This search looks for the pressure at which Si5Ge (Imm2) reaches a minimum direct gap of 0.867 eV, within 0.007 eV. I ran the calculations with PBEsol in VASP. Only the settings 0, 2, 4, 6 and 8 GPa are open to me for calculations.

Starting point: 2 GPa, result 0.881 eV. The value is above the target. To find the direction, I tried 4 GPa, which gave 0.847 eV. This search stops without a setting that meets the tolerance. The target of 0.867 eV falls between the results of the adjacent settings 2 GPa and 4 GPa, and neither is close enough. The best available is 2 GPa, which gave 0.881 eV. A linear estimate between them places the target at about 2.8 GPa.